Which of 11 oxygen-doped crystals has a maximum gap near the Fermi level of 0.611 eV, within 0.100 eV? The maximum gap near the Fermi level is calculated with PBE in the unnamed plane-wave code, one candidate at a time.

Candidates and their change in volume per atom, known from earlier calculations:

```
candidate     crystal structure                     defect  change in volume (%)
MgZnSi2N4                  P2_1  O-doped, cell of 32 atoms                 1.702
ScAlGa2In2N6                 Cm  O-doped, cell of 36 atoms                 0.684
Sc5In2N7                   C2/m  O-doped, cell of 28 atoms                −0.169
Y2ScAlN4                   R-3m  O-doped, cell of 32 atoms                −0.216
Y2Sc2InN5                  C2/m  O-doped, cell of 30 atoms                −0.227
C                       diamond  O-doped, cell of 54 atoms                 1.358
Si5GeN8                      Pm  O-doped, cell of 42 atoms                 0.884
Sc3GaN4                    R-3m  O-doped, cell of 32 atoms                −0.043
Sr6AlGaN6                   P-6  O-doped, cell of 28 atoms                 0.485
AlGa4InN6                    Cm  O-doped, cell of 36 atoms                 0.940
ScN                    P6_3/mmc  O-doped, cell of 32 atoms                −0.277
```

Earlier results for oxygen-doped crystals show that those with a larger change in volume per atom mostly have a larger maximum gap near the Fermi level. This guides the choice here.

For O-doped Y2Sc2InN5, the first candidate, the result is 0.838 eV.

Too high. Next comes O-doped ScN, with a smaller change in volume per atom of −0.277 %, giving 0.644 eV.

The match to 0.611 eV identifies this crystal as the one sought. Two runs were made in all.